The target is a volume per atom of 11.472 Å³ for YTaO4 (P-4m2), within 0.010 Å³. The corresponding pressure is located by a sequence of PET-OMat-S calculations in UPET 0.3.1. The set of settings at which runs are possible is limited to 0, 1.5, 3 and 4.5 GPa.

The initial run is made at 0 GPa and yields 11.663 Å³. The current value is too high. It is known that pressure lowers the volume per atom. The search therefore moves to 3 GPa, which yields 11.466 Å³.

The target, 11.472 Å³, is thus reached within the tolerance after two runs. The setting at which the value would be exactly 11.472 Å³ is estimated by interpolation as about 2.91 GPa.